r2SCAN calculations in VASP, one candidate at a time, seek a density of 5.2 g/cm³ (within 0.4 g/cm³) among 12 crystals of two elements. Known mean atomic mass of the candidates:

```json
[
  {"candidate": "Sb2O5", "structure": "P2_1/c", "mean atomic mass (u)": 46.22},
  {"candidate": "Si3Sn", "structure": "Pmn2_1", "mean atomic mass (u)": 50.74},
  {"candidate": "Ir2P", "structure": "antifluorite", "mean atomic mass (u)": 138.47},
  {"candidate": "NbAs", "structure": "wurtzite", "mean atomic mass (u)": 83.91},
  {"candidate": "NiAg3", "structure": "Cu3Au type", "mean atomic mass (u)": 95.58},
  {"candidate": "HgS", "structure": "P6_3/mmc", "mean atomic mass (u)": 116.33},
  {"candidate": "Ge3C", "structure": "R3m", "mean atomic mass (u)": 57.48},
  {"candidate": "GaRe3", "structure": "Cmcm", "mean atomic mass (u)": 157.09},
  {"candidate": "LaNi5", "structure": "P6/mmm", "mean atomic mass (u)": 72.06},
  {"candidate": "TiW", "structure": "Cmmm", "mean atomic mass (u)": 115.85},
  {"candidate": "AuSn", "structure": "NiAs type", "mean atomic mass (u)": 157.84},
  {"candidate": "VCu", "structure": "CsCl type", "mean atomic mass (u)": 57.24}
]
```

For crystals of two elements, earlier results link a higher mean atomic mass mostly to a higher density. The search uses this to choose candidates.

For AuSn, the first candidate, the density is 11.5 g/cm³.

Too high. Next is NiAg3, whose mean atomic mass is lower at 95.58 u, giving 10.2 g/cm³.

Since the value is too high, the search moves to a lower mean atomic mass: Si3Sn (50.74 u), giving 3.6 g/cm³.

A linear estimate from the last two results places the target near a mean atomic mass of 61.61 u. The closest remaining candidate is Ge3C, at 57.48 u, giving 5.5 g/cm³.

The result is within the tolerance, and this crystal is the one sought.